This section identifies which of 11 crystals of four elements has a density of 5.6 g/cm³, within 0.2 g/cm³. We calculated candidates one by one with HSEsol+SOC in the unnamed code. The table lists the mean atomic mass of each candidate, which was already known.

\begin{tabular}{lrr}
\hline
candidate & structure & mean atomic mass (u) \\
\hline
Si2Ge3SnN8 & Pm & 36 \\
TiNb2GeC4 & P3m1 & 44 \\
TiMoCN & P4mm & 42 \\
TiNb2SiC4 & P3m1 & 39 \\
Ni5Cu4Pd3Sn4 & Pmmm & 84 \\
TiNb2WC4 & P3m1 & 58 \\
SiGe4SnN8 & Pm & 39 \\
Ba3SrCaO5 & Cm & 62 \\
NiPtSiGe & Pmn2\_1 & 89 \\
TaNbGa2O8 & P2 & 45 \\
HfTiCN & P4mm & 63 \\
\hline
\end{tabular}

For crystals of four elements, earlier results show that the density is mostly higher where the mean atomic mass is higher. The search made use of this.

The first candidate is TiNb2SiC4. Its density is 5.1 g/cm³.

The result falls short of the target. TiNb2GeC4, with its higher mean atomic mass of 44 u, gives 5.7 g/cm³.

TiNb2GeC4 gives 5.7 g/cm³, which meets the target of 5.6 g/cm³. In total we made two runs.